At what biaxial strain in the (010) plane does the band gap of ScNbO4 (Cmmm) come to 2.17 eV, within 0.01 eV? Calculations with PBE in VASP provide the answer. I could run the calculations only at the following settings: -2.4, -1.2, 0, +1.2 and +2.4 %.

At +1.2 %, the first calculation yielded 2.05 eV. Too low a value and no indication of direction led to a second run, at +2.4 %, which yielded 1.99 eV. A linear estimate from the last two results puts the target near -1.2 %. I used the closest available setting, -1.2 %, which gave 2.15 eV. Going further in the same direction, to -2.4 %, gave 2.17 eV. This is within the tolerance, so the search ended there after four runs.